Determination of the pressure that yields a prescribed lattice parameter b in H3C8NOF2 (P2_1/c)

The aim is a lattice parameter b of 4.34 Å for H3C8NOF2 (P2_1/c), with a tolerance of 0.01 Å. The required pressure is located by a series of r2SCAN+D3(BJ)-ATM calculations in the unnamed code. The settings considered here are restricted to 0, 2, 4 and 6 GPa.

Starting at 0 GPa, the calculation gives 4.62 Å. It is known that pressure usually shortens the lattice parameters. With the current value too high, the calculation was therefore repeated at 2 GPa, which yielded 4.48 Å. A linear estimate from the last two runs places the target near 4.0 GPa. The closest setting available is 4 GPa, and it yields 4.39 Å. From a straight line through the two most recent results, the target is expected at about 5.1 GPa. The run is made at 6 GPa, the nearest available setting, and gives 4.34 Å. The result is therefore sufficiently close to the target of 4.34 Å, and no further runs were needed.